**Biaxial strain in the (10-10) plane required for a given strain normal to the plane of HfZn2SnO6 (R3)**

The task is to determine the biaxial strain in the (10-10) plane at which the strain normal to the plane of HfZn2SnO6 (R3) reaches 1.1 %, within 0.1 %. This is addressed by calculations with MACE-MPA-0 in MACE. Calculations are available only at the following settings: -1.6, -0.8, +0.8 and +1.6 %.

The first run, at +0.8 %, gives −0.5 %. With the result too low, the next setting is chosen on the side indicated by physics: a crystal that is stretched in a plane usually gets thinner across it. The run at −0.8 % returns 0.5 %. Drawing a straight line through the two most recent results gives an estimate of about −1.76 %. At −1.6 %, the nearest setting available, the value is 1.1 %. This satisfies the tolerance, and the search is concluded.